The change in volume per atom of PtS (P4_2/mmc) should come to -3.4 %, within 0.2 %. I search over the pressure, with PBEsol in CP2K. The available settings are 2.5, 5, 7.5 and 10 GPa, and nothing in between.

Starting point 7.5 GPa. Result: -4.9 %. The result is too low. With only one point I do not know which way to move, so I run 2.5 GPa: -1.7 %. Drawing a straight line through the last two results, I expect the target at about 5.2 GPa. At 5 GPa, the nearest setting, the result is -3.4 %. This is close enough to -3.4 %. The search ends after three runs.